Among 12 antimony-doped crystals, the one with a substitution energy of 1.68 eV, within 0.30 eV, is sought. Candidates are calculated one after another with r2SCAN, using the unnamed code. For each candidate, the change in volume per atom has been determined in earlier calculations:

| candidate | crystal structure | defect | change in volume (%) |
|---|---|---|---|
| Ti3Co3SiGe2 | P-6 | Sb-doped, cell of 27 atoms | 2.1 |
| WSi2 | P6_222 | Sb-doped, cell of 27 atoms | 3.0 |
| Zn3HgS4 | P-4m2 | Sb-doped, +1.2% biaxial strain in the (001) plane, cell of 32 atoms | 1.9 |
| Mg2SiO4 | spinel | Sb-doped, cell of 56 atoms | 3.6 |
| Ga2Ag2Te3S | C2 | Sb-doped, cell of 32 atoms | -0.1 |
| Ta2NbN3 | P-62c | Sb-doped, cell of 36 atoms | 2.3 |
| AlRu | CsCl type | Sb-doped, cell of 32 atoms | 2.1 |
| Si3GeSn2N8 | Pm | Sb-doped, cell of 28 atoms | 0.1 |
| Al2Ga2AsPN2 | P2 | Sb-doped, cell of 32 atoms | 2.5 |
| AlN | zinc blende | Sb-doped, cell of 54 atoms | 2.6 |
| Ta2O5 | C2/c | Sb-doped, cell of 28 atoms | -0.4 |
| ScIn3S6 | R3 | Sb-doped, cell of 30 atoms | 2.8 |

Earlier results for antimony-doped crystals show that a larger change in volume per atom mostly goes with a higher substitution energy. This tendency guided the choice of candidates.

The first candidate is Sb-doped ScIn3S6, with a calculated substitution energy of 2.87 eV. To lower the result, a candidate with a smaller change in volume per atom is selected: Sb-doped Ta2NbN3 (2.3 %), giving 7.09 eV. The result for Sb-doped Ta2NbN3 moved away from the target, contrary to the rule of thumb, so the change in volume per atom does not alone determine the outcome. The search continues. Since the result is too high, Sb-doped Ga2Ag2Te3S is chosen next for its smaller change in volume per atom of -0.1 %. Its calculated value is 1.12 eV. A linear estimate from the last two results places the target near a change in volume per atom of 0.1 %. The closest remaining candidate is Sb-doped Si3GeSn2N8 (0.1 %), which gives 1.74 eV. Its value lies within the tolerance, and it is thus the crystal sought.